Using r2SCAN+D3(BJ) in VASP 6.6.1, we calculate the band gap of 8 crystals that contain aluminium one by one until one reaches 1.72 eV, within 0.06 eV. Before these calculations, the structures had been relaxed with another method, PBEsol. Before the search begins, the mean atomic mass is already available for every candidate, as shown below.

\begin{tabular}{lrr}
\hline
candidate & structure & mean atomic mass (u) \\
\hline
GaAlAs2 & Pmc2\_1 & 62 \\
GaAlP2 & Pmc2\_1 & 40 \\
AlGaSbP & R3m & 62 \\
Al4C3 & R-3m & 21 \\
GaAlSb2 & Pmc2\_1 & 85 \\
AlIn4Sb5 & R3m & 110 \\
GaAlN2 & Pmc2\_1 & 31 \\
Al2GaAsP2 & Cm & 43 \\
\hline
\end{tabular}

Earlier data on crystals that contain aluminium show a tendency that helps here. Those with a higher mean atomic mass mostly have a smaller band gap, and the next candidate is chosen accordingly.

The first candidate is AlGaSbP, with a band gap of 0.00 eV. The value is too low. A lower mean atomic mass should help, so Al4C3 (21 u) is next. Its result is 1.68 eV. This crystal is the one that was looked for, so the search ends here.